Target: shear modulus equal to 84.2 GPa within 3.0 GPa, among 8 crystals that contain nitrogen. Method SevenNet-l3i5, code SevenNet, one candidate per run.

The table lists the formation energy for each candidate, from previous calculations.

| candidate | structure | formation energy (eV/atom) |
|---|---|---|
| Zr3WMo2N6 | P3m1 | -0.81 |
| Ta3Mo3C2N | P3 | -0.44 |
| TaNbN2 | Ama2 | -1.15 |
| MgRuN2 | R3m | -0.13 |
| Ti6NO | P-31c | -1.19 |
| Sc2AlInN4 | P2/m | -1.10 |
| Si3Pb3N8 | R3 | 0.23 |
| InCu2N | R-3m | 0.55 |

For crystals that contain nitrogen, previous results show a trend: higher formation energy, mostly lower shear modulus. The choice of candidates follows it.

The first run, for Si3Pb3N8, gives 38.1 GPa.

That is below target. Next is Ta3Mo3C2N, with a lower formation energy of -0.44 eV/atom. Result: 82.2 GPa.

This crystal meets the target within the tolerance. Total: two runs.